Which thickness of a film with (001) faces gives Mo (bcc) a mean nearest-neighbour distance of 2.659 Å, within 0.003 Å, is determined here by calculations with PET-OMat-S in UPET 0.3.1. Runs could be performed at 6.3, 9.5, 12.6 and 15.8 Å and at no other settings.

A first calculation at 6.3 Å gives 2.603 Å. With the first run placed at the extreme end of the range and its result too low, the search could only move in one direction. 9.5 Å was therefore tried next, giving 2.638 Å. Although the last step moved in the right direction, it fell short, and a run further on at 15.8 Å gives 2.673 Å. The runs at 9.5 Å and 15.8 Å lie on either side of the target. At 12.6 Å, between them, the value is 2.658 Å. That result is within the tolerance, and no further runs were needed.